We search 12 crystals that contain fluorine for a volume per atom of 18.4 Å³, within 0.3 Å³, and calculate the volume per atom for one candidate at a time with PBE+U in VASP.

The table below lists the known mean atomic mass of each candidate.

```
candidate,mean atomic mass (u)
CaLiFeF6 (P-31c),24.09
CsKCoF5 (Cmcm),40.74
K3ZnFe2F9 (P4/mmm),31.02
Sr4Co3F14 (P-62m),37.77
ZrFeAgF7 (Cmcm),38.79
BaVF7 (P2_1/m),35.70
MnZn2FeF10 (P2_1/c),30.82
KMnF5 (Cmce),27.00
NaMgMnF6 (C2/c),24.02
SrLiVF6 (P-31c),28.83
Rb3VO3F2 (Fmm2),43.70
CsVCdF6 (Imma),45.58
```

To choose the next candidate, I rely on earlier results for crystals that contain fluorine: those with a higher mean atomic mass mostly have a larger volume per atom. We begin the search with NaMgMnF6. Its volume per atom comes out as 12.2 Å³. The value falls short of the target. We therefore try ZrFeAgF7, which has a higher mean atomic mass of 38.79 u, and obtain 14.6 Å³. Since the last value is too low, the next candidate is CsVCdF6, with a higher mean atomic mass of 45.58 u. We obtain 18.5 Å³. This matches 18.4 Å³ within the tolerance, so the search ends here after three runs.